We look for the share of Al replaced by Sb at which AlRu (CsCl type) has a distance to the site's neighbours of 2.607 Å, within 0.002 Å, and run PBEsol calculations in the unnamed code to find it. The data set contains runs at 0, 6.25, 12.5 and 25 % only.

We start at 25 % and obtain 2.624 Å. A value that is too high at the outermost setting leaves only one direction open. The search therefore tries 12.5 % next and obtains 2.623 Å. We keep the direction and extend the step to 6.25 %, which returns 2.608 Å. This lies within the tolerance, so the search stops.